We search for the strain along [010] under uniaxial stress that gives SiGe6Pb (Amm2) a density of 5.548 g/cm³ within 0.005 g/cm³. The density is calculated with PBEsol in SIESTA 5.4.2. Only the settings -1.6, -0.8, 0, +0.8 and +1.6 % are available for calculation.

A first calculation at -0.8 % gives 5.562 g/cm³. The search has so far given a value that is too high. We used the fact that stretching a crystal usually lowers its density to choose the next setting. That setting is +0.8 %. The result is 5.516 g/cm³. A linear estimate gives about -0.31 %. The nearest setting that can be used is 0 %. It gives 5.538 g/cm³. The search stops at the neighbouring settings -0.8 % and 0 %. The target of 5.548 g/cm³ lies between the two results. Neither of them is within the tolerance. We report 0 % as the closest, with 5.538 g/cm³. A straight-line estimate between the two gives about -0.33 %.